Question: at which share of Ti replaced by Al does the lattice parameter a of Ti (hcp) reach 2.916 Å, within 0.006 Å? Answered with EAM calculations in LAMMPS. Only the settings 0, 16.7, 83.3 and 100 % are open for runs.

First run at 0 %: 2.953 Å.

First run at an extreme setting: the value is too high. All remaining settings lie on one side of it. Next is 16.7 %, with a result of 2.915 Å.

This is within the tolerance, so the search ends.

By interpolation, 2.916 Å exactly would fall at about 16.3 %.